For Al2Ga3InN6 (P3m1), we searched for the biaxial strain in the (0001) plane yielding a minimum direct gap of 1.034 eV within 0.006 eV, with each run calculated at the PBE level in SIESTA 5.4.2. Prior to these calculations, all structures were relaxed with PBEsol. Runs can be carried out only at -2.25, -1.5, -0.75 and 0 %, with no intermediate settings.

At 0 %, the initial run returns 1.149 eV.
With the first run placed at one end of the range of settings and its result too high, all remaining candidates lie on a single side. Among them, -1.5 % comes next, and it gives 1.083 eV.
The linear estimate based on the last two runs is about -2.61 %, and the closest setting that can be used, -2.25 %, gives 1.036 eV.
This agrees with the target of 1.034 eV within the tolerance, and the search therefore ends here.